In this section, the share of Te replaced by S was sought at which the formation energy of Ge3Sn2Te3Se2 (Cm) reached -0.333 eV/atom to within 0.006 eV/atom. The runs were made with PBEsol in GPAW 26.7.0. No settings other than 0, 33.3, 66.7 and 100 % could be used for the runs.

The search began at 0 %, where the value came out at -0.206 eV/atom. The first run used the extreme setting at one end of the available range, and its value was already too high. Only settings on one side of it could therefore bring the value down, and the next run used 66.7 %, which gave -0.282 eV/atom. The last step had gone the right way but not far enough, so the next run went further, to 100 %, and gave -0.330 eV/atom. This lay within the tolerance of the target, and the search ended there after three runs.